# Finding a crystal with a given volume per atom among crystals of space group I4/mmm

Which of 17 crystals of space group I4/mmm has a volume per atom of 18.3 Å³, within 1.0 Å³? To find out, we calculate the volume per atom with PBE in VASP for one candidate after another. The mean atomic mass of each candidate is already known and is listed below.

```
candidate   mean atomic mass (u)
La3LuO2                      104
Na4AgS3                       37
Ge2Sb3O                       88
NaAl2O3                       21
Ti2SnTe2                      94
ZnBe2Te2Se                    70
Be4Os                         45
Be3I                          38
LiReS4                        54
Rb4SbP3                       70
Pd2Ir                        135
Ge4P                          64
Rb2AgS2                       69
Be2Tl                         74
ZrTi3C4                       35
Sr2V                          75
MoH6                          15
```

For crystals of space group I4/mmm, earlier results suggest that a higher mean atomic mass usually comes with a larger volume per atom, and the search follows this.

1. For the first candidate, Be4Os, the volume per atom comes out as 9.3 Å³.
2. Since the value falls short of the target, ZnBe2Te2Se was taken next because of its higher mean atomic mass of 70 u. The result is 25.2 Å³.
3. Since the result exceeds the target, the next choice is LiReS4, whose mean atomic mass of 54 u is lower. It yields 18.5 Å³.

That matches the target of 18.3 Å³, so this crystal is the one sought.